For KNbO3 (R3m), the pressure is varied until the lattice parameter a is 5.59 Å within 0.01 Å. Each run is a PBEsol calculation in Quantum ESPRESSO 7.5. Possible settings: 0, 2, 4 and 6 GPa only.

A first calculation at 0 GPa yields 5.65 Å. Pressure usually shortens the lattice parameters. With the current value too high, that points to 2 GPa, which gives 5.63 Å.

By a straight line through the last two points, the target lies at about 6.0 GPa. The run at 6 GPa, the closest setting available, gives 5.59 Å. Close enough to 5.59 Å, and the search stops here.